Screening crystals that contain oxygen for a target effective hole mass

We sought, among 8 crystals that contain oxygen, a crystal with an effective hole mass of 1.462 mₑ to within 0.080 mₑ. Candidates were calculated one after another with r2SCAN using the unnamed plane-wave code. These calculations were performed on structures relaxed earlier with PBE. For each candidate, the band gap is already available from earlier calculations and is given in the table below.

```
candidate	structure	band gap (eV)
Zn2In2CdO6	R3m	0.803
MgZn4CdO6	P3m1	0.760
CaGe2O5	P-1	3.030
MgZn5O6	P3m1	1.422
Lu2TaPO8	Cm	3.336
Zn2Al2CdO6	R3m	1.062
Ba2TaGaO6	P4/mmm	1.647
Zn2Ga2CdO6	R3m	0.747
```

For crystals that contain oxygen, earlier results indicate that the effective hole mass is mostly larger where the band gap is larger. The search made use of this relation.

For Lu2TaPO8, the first candidate, the calculation yields 2.946 mₑ.

As the result exceeds the target, we turned to a crystal with a smaller band gap, namely MgZn5O6 (1.422 eV), which yields 0.727 mₑ.

As the result falls short of the target, we turned to a crystal with a larger band gap, namely Ba2TaGaO6 (1.647 eV), which yields 1.466 mₑ.

The result lies within the tolerance, and this crystal is therefore the one sought.